Here the task is to find which biaxial strain in the (001) plane gives Sr2ScTaO6 (C2/c) a density of 6.351 g/cm³, within 0.006 g/cm³, and PBEsol calculations in the unnamed code do the work. We're limited here, because the only settings available for a run are 0, +0.5, +1 and +1.5 %.

Beginning at 0 %, the result is 6.389 g/cm³. The value so far is too high, and since stretching a crystal usually lowers its density, the next setting to try is +1 %, which gives 6.316 g/cm³. From the last two runs, a straight line suggests about +0.52 %. So +0.5 % is next, being the nearest we have, and it comes out at 6.354 g/cm³. That is close enough, and with three runs made the search is finished.